A crystal with the wanted substitution energy among silicon-doped crystals

Here is the search for a substitution energy of -0.8 eV, within 0.1 eV, among 15 silicon-doped crystals. Each candidate was calculated in turn with PET-OMat-S in UPET. For each candidate, the change in volume per atom is known from previous calculations:

| candidate | crystal structure | defect | change in volume (%) |
|---|---|---|---|
| Sc3In2N5 | R-3m | Si-doped, cell of 30 atoms | -3.03 |
| ZnSe | wurtzite | Si-doped, cell of 36 atoms | 1.48 |
| Ga5InAs5P | P3m1 | Si-doped, cell of 36 atoms | -0.39 |
| Ga2InAs3 | Cmc2_1 | Si-doped, cell of 24 atoms | -0.06 |
| Ag | fcc | Si-doped, cell of 27 atoms | -0.80 |
| AlBP2 | P-4m2 | Si-doped, cell of 32 atoms | 0.27 |
| Ga3AlN4 | P3m1 | Si-doped, cell of 32 atoms | 5.56 |
| CdGeAsP | R3m | Si-doped, cell of 28 atoms | -1.16 |
| BaIn2O4 | P2_1/m | Si-doped, cell of 28 atoms | -2.56 |
| Ga3AsP2 | P3m1 | Si-doped, cell of 24 atoms | 0.82 |
| TaGaCd2P4 | Pmm2 | Si-doped, cell of 32 atoms | 0.34 |
| ScAlGa2N4 | P-42m | Si-doped, cell of 32 atoms | -1.05 |
| Al3InAs2P2 | Pm | Si-doped, +2.4% biaxial strain in the (001) plane, cell of 32 atoms | 0.35 |
| Ge | P6_3/mmc | Si-doped, −2% biaxial strain in the (0001) plane, cell of 36 atoms | -0.22 |
| ScAlN2 | Cm | Si-doped, cell of 36 atoms | -0.77 |

Among silicon-doped crystals, a larger change in volume per atom has mostly gone with a higher substitution energy in earlier results. That steered which candidate I picked next.

Si-doped ScAlGa2N4 came first and gave 0.4 eV. Too high, so I picked Si-doped BaIn2O4, whose change in volume per atom of -2.56 % is smaller. Its result was -0.7 eV. That matches the target of -0.8 eV, so the search among the crystals ended here after two runs.